This search asks which biaxial strain in the (001) plane gives MgZn3Te4 (Amm2) a volume per atom of 29.69 Å³, to within 0.03 Å³. Each step is a PBE+D3(BJ) calculation in CP2K 2026.2. We can compute the crystal only at -0.75, 0, +0.75 and +1.5 %.

A first calculation at +1.5 % yields 29.85 Å³. The value so far is too high. Since stretching a crystal usually gives it more volume, the next run moves to +0.75 %, which gives 29.68 Å³. That meets the target of 29.69 Å³ within the tolerance, so no further runs are needed.